At which pressure does the lattice parameter a of Zr3HfO8 (R-3m) reach 3.5270 Å, within 0.0040 Å? Calculations with PET-OMat-S in UPET are used to find out. For this, the options are 0, 5, 10 and 20 GPa, with nothing outside that list.

The first run, at 0 GPa, gives 3.6108 Å. The value so far is too high. Since pressure usually shortens the lattice parameters, the next run uses 5 GPa, which gives 3.5862 Å. Using a straight line through the two latest runs, the estimate is about 17.0 GPa. The nearest setting available is 20 GPa. Result: 3.5255 Å. Close enough to 3.5270 Å, so no further runs are needed.